### Selection of films that contain vanadium by density of states near the Fermi level

The objective is to find, among 11 films that contain vanadium, a crystal whose density of states near the Fermi level is 1.045 states/eV per atom within 0.040 states/eV per atom. Each candidate is calculated separately with r2SCAN in the unnamed plane-wave code. Earlier calculations provide the mean nearest-neighbour distance for each candidate. These values are given in the following table.

| candidate | crystal structure | film | mean nearest-neighbour distance (Å) |
|---|---|---|---|
| VNi2(100) | Immm | 5.0 Å | 2.39 |
| HfNb2VC4(11-20) | R3m | 7.9 Å | 2.09 |
| ZrTiVN3(11-20) | P3m1 | 4.6 Å | 2.02 |
| VAl3(100) | I4/mmm | 3.8 Å | 2.62 |
| V2AlC(10-10) | P6_3/mmc | 7.5 Å | 2.15 |
| TaV2MoC4(010) | C2/m | 7.5 Å | 2.05 |
| Sr2VO4(001) | I4/mmm | 18.8 Å | 2.11 |
| V8Au(110) | I4/mmm | 12.5 Å | 2.54 |
| VB2(10-11) | P6/mmm | 7.8 Å | 1.87 |
| V2Ru3Ge2(11-20) | R3m | 6.2 Å | 2.47 |
| VO2(101) | P4_2/mnm | 11.9 Å | 1.79 |

Previous results for films that contain vanadium suggest that a larger mean nearest-neighbour distance is mostly accompanied by a higher density of states near the Fermi level. The next candidate is chosen on this basis.

A first calculation, for V2Ru3Ge2(11-20), gives 0.687 states/eV per atom. To raise the result, the next crystal has a larger mean nearest-neighbour distance: VAl3(100), at 2.62 Å. Its calculation gives 1.060 states/eV per atom. This is the crystal that was sought, and the search ends.